The aim was a mean nearest-neighbour distance of 2.8453 Å for Cd6HgTe7 (R3m), within 0.0020 Å, by adjusting the strain along [0001] under uniaxial stress. All runs were PET-OMat-S calculations in UPET. Bear in mind that the only settings available for runs are -3, -1.5, 0, +1.5 and +3 %.

A first calculation at 0 % came out at 2.8703 Å. Because stretching a crystal usually moves its atoms apart, a value that is too high tells you which side of the range to search. I therefore went to −1.5 % and got 2.8579 Å. Going by a straight line through the two most recent runs, the target should lie near −3.0 %. I used the nearest available setting, −3 %, which gave 2.8444 Å. That falls within the tolerance, so no further runs were needed.

In case it's useful, here is the full set of runs, in the order they were done.

```json
[
  {"strain (%)": 0, "mean nearest-neighbour distance (Å)": 2.8703},
  {"strain (%)": -1.5, "mean nearest-neighbour distance (Å)": 2.8579},
  {"strain (%)": -3, "mean nearest-neighbour distance (Å)": 2.8444}
]
```